Finding the pressure that gives ZrH2 (I4/mmm) a chosen longitudinal speed of sound

My aim was to find the pressure for which the longitudinal speed of sound of ZrH2 (I4/mmm) comes to 6.153 km/s with an accuracy of 0.050 km/s. I did this with PET-OMAD-S in UPET 0.3.1. I could only run the calculations at 0, 5, 10 and 15 GPa.

I began with a run at 5 GPa, which gave 5.766 km/s. With the value too low and only one point so far, I needed a second run to see the trend. At 10 GPa I got 5.885 km/s. Since the change was in the right direction but too small, I continued to 15 GPa and got 6.142 km/s. Because this result is within the tolerance of the target, I did not need any further runs.